This brief searches 9 crystals that contain tantalum for one whose density of states near the Fermi level is 0.44 states/eV per atom, to within 0.02 states/eV per atom. Each candidate is calculated in turn with PBEsol, using VASP.

For each candidate, the volume per atom is already available from earlier calculations.

```
candidate   structure  volume per atom (Å³)
Ta3Te2Se        P-6m2                  19.1
TiTa2NbSi4       Pmm2                  15.3
Ta2Nb2VN5        C2/m                  10.2
Ta2AlC       P6_3/mmc                  14.1
Ta3GaRu2       P4/mmm                  15.9
TaSi2C3         I-4m2                  11.6
Ti2TaC3         P-3m1                  10.3
Zr2TaN3        I4/mmm                  11.3
TiTaMo2          Imm2                  15.9
```

Earlier results for crystals that contain tantalum show that those with a larger volume per atom mostly have a higher density of states near the Fermi level. This guides the choice of candidates.

First in line is Ta3GaRu2, with a calculated value of 0.67 states/eV per atom.

Since the value is too high, we turn to TaSi2C3, with a smaller volume per atom of 11.6 Å³. The result is 0.35 states/eV per atom.

The value falls short of the target, so the next choice is Ta2AlC, whose volume per atom is larger at 14.1 Å³. Its result is 0.34 states/eV per atom.

Contrary to the rule of thumb, Ta2AlC took the value further from the target. The volume per atom is clearly not all that counts, and the search continues. Since the value is too low, we turn to TiTa2NbSi4, with a larger volume per atom of 15.3 Å³. The result is 0.44 states/eV per atom.

The result is close enough to 0.44 states/eV per atom, so this crystal is the one the search was looking for.